Goal: a change in volume per atom of -0.54 %, within 0.02 %, among 13 copper-doped crystals that contain iridium. Candidates are calculated singly with PET-OMat-S in UPET 0.3.1. From earlier calculations, the candidates have the following distances to the site's neighbours:

| candidate | crystal structure | defect | mean distance to neighbours (Å) |
|---|---|---|---|
| Mn2CoIrGe2 | P-6m2 | Cu-doped, cell of 36 atoms | 2.636 |
| LaGa2PtIr | Cmme | Cu-doped, cell of 30 atoms | 2.491 |
| Ir | fcc | Cu-doped, cell of 27 atoms | 2.740 |
| PtIrMo6 | Pm-3 | Cu-doped, cell of 32 atoms | 2.757 |
| IrRu5 | R32 | Cu-doped, cell of 24 atoms | 2.691 |
| ThGaIr | P-62m | Cu-doped, cell of 27 atoms | 2.954 |
| CoPdIr2Si8 | Cmmm | Cu-doped, cell of 24 atoms | 2.445 |
| YIr2 | cubic Laves | Cu-doped, cell of 24 atoms | 2.657 |
| MgAl2Ir | Heusler | Cu-doped, cell of 32 atoms | 2.571 |
| Co3IrSi4 | R3 | Cu-doped, cell of 32 atoms | 2.576 |
| Al3Ir | P6_3/mmc | Cu-doped, cell of 48 atoms | 2.715 |
| Al6Co2Ni3Ir | I4/mmm | Cu-doped, cell of 24 atoms | 2.528 |
| PtIr | Pmmn | Cu-doped, cell of 32 atoms | 2.751 |

The choice of candidate rests on a trend from earlier results for copper-doped crystals that contain iridium. Those with a larger distance to the site's neighbours mostly show a larger change in volume per atom.

For the first candidate, Cu-doped LaGa2PtIr, the result is -0.79 %. Too low, so we move to a larger distance to the site's neighbours. For Cu-doped MgAl2Ir, with 2.571 Å, the result is -1.09 %. The result for Cu-doped MgAl2Ir moved away from the target, against the rule of thumb. So the distance to the site's neighbours is not all that counts, and the search goes on. To raise the result, we selected a crystal with a larger distance to the site's neighbours: Cu-doped Ir, at 2.740 Å. Its calculation yields -0.46 %. A straight line through the last two results puts the target at a distance to the site's neighbours of about 2.719 Å. Of the remaining candidates, Cu-doped Al3Ir comes nearest, at 2.715 Å, and gives -0.54 %. This crystal is the one sought, and the search ends.